I looked among 13 crystals of three elements for a volume per atom of 22.761 Å³, within 0.800 Å³. The volume per atom was calculated for one candidate after another, with SevenNet-l3i5 in SevenNet.

The mean atomic mass of each candidate is already known and is listed below.

| candidate | structure | mean atomic mass (u) |
|---|---|---|
| HfSi2N4 | R3m | 41.53 |
| Na6SiO | P-6m2 | 22.75 |
| RbPbBr3 | cubic perovskite | 106.48 |
| Zr2GeO6 | Immm | 39.01 |
| Si3GeO8 | P2/m | 23.74 |
| MnFeCo6 | P4/mmm | 58.05 |
| GaInP2 | I-42d | 61.62 |
| MgSn2O5 | Cmcm | 42.71 |
| Ti3GeO8 | Cmmm | 28.69 |
| Zn4Te3O | P-43m | 82.54 |
| MgZn2Te3 | P3m1 | 89.64 |
| Cd7SeS6 | R3m | 75.59 |
| HfCrN2 | P-6m2 | 64.62 |

Among crystals of three elements, earlier results show that those with a higher mean atomic mass mostly have a larger volume per atom. I used this to guide the choice.

1. For the first candidate, Ti3GeO8, the volume per atom is 10.466 Å³.
2. The result lies below the target, so the next candidate was GaInP2, with a higher mean atomic mass of 61.62 u. Its result is 23.505 Å³.

This crystal meets the target of 22.761 Å³, and I ended the search here.